Among 9 crystals of three elements, I wanted one with a minimum direct gap of 5.1 eV, to within 0.2 eV. The minimum direct gap was calculated with PBE+D3 in GPAW for one candidate at a time. The crystal structures were relaxed with r2SCAN before these calculations. This table gives the mean atomic mass of each candidate, known before the search.

```
candidate        mean atomic mass (u)
NaCuO2 (Cmc2_1)                 29.63
AlPO4 (P3_121)                  20.33
CaSiO3 (R-3c)                   23.23
LiAgCl2 (R-3m)                  46.43
GaPO4 (I-4)                     27.45
LiZnSb (P6_3mc)                 64.69
CaCO3 (R-3c)                    20.02
KBiS2 (R-3m)                    78.05
CaGeO3 (R-3c)                   32.14
```

The choice follows a trend seen earlier among crystals of three elements, where a higher mean atomic mass mostly goes with a smaller minimum direct gap. I began with CaSiO3 and got 3.9 eV. That is too low, so next is a crystal with a lower mean atomic mass: CaCO3, with 20.02 u. It gives 5.2 eV. That is close enough to 5.1 eV, so the search ends with this crystal.